A screen of crystals of space group P4/nmm for a chosen formation energy

The goal is a formation energy of -1.57 eV/atom, within 0.07 eV/atom, among 12 crystals of space group P4/nmm. Each candidate is calculated in turn, using LDA in SIESTA 5.4.2.

For each candidate, the mean nearest-neighbour distance from earlier calculations is as follows.

```
candidate,mean nearest-neighbour distance (Å)
CuMo,2.53
HfNbN,2.16
GeSnO2,2.15
NaMgSb,2.94
SnO,2.23
ZrAg,2.85
BaNiS2,2.47
Pb2SeS,2.95
Sb2POF,2.43
CuW,2.54
NaCuS,2.52
Sb2PClO,2.56
```

The choice is guided by earlier results for crystals of space group P4/nmm: where the mean nearest-neighbour distance is larger, the formation energy is mostly higher as well. Starting from BaNiS2, the calculated formation energy is -1.48 eV/atom. The value lies above the target. Next is Sb2POF, whose mean nearest-neighbour distance of 2.43 Å is smaller, and it gives -1.07 eV/atom. The result of Sb2POF moved away from the target, against the rule of thumb, so mean nearest-neighbour distance is not all that counts. The search continues. With the result too high, we turn to HfNbN, which has a smaller mean nearest-neighbour distance (2.16 Å). Result: -1.55 eV/atom. That matches the target of -1.57 eV/atom, and the search among crystals stops here.